I wanted to find the pressure at which the volume per atom of HfC (rock salt) reaches 11.413 Å³, within 0.040 Å³, using PBEsol calculations in VASP. I can only run calculations at the following settings: 0, 5, 10, 15 and 20 GPa.

The first run, at 0 GPa, gave 12.208 Å³. At this point the result is too high. I know that pressure lowers the volume per atom, so the next setting to try is 5 GPa. It gave 11.980 Å³. I continued in the same direction to 15 GPa, since the previous step had not gone far enough. It gave 11.579 Å³. From a straight line through the last two runs I expected the target near 19.1 GPa. The run at 20 GPa, the nearest setting, gave 11.400 Å³. The result lies within the tolerance of the target, so no further runs are needed.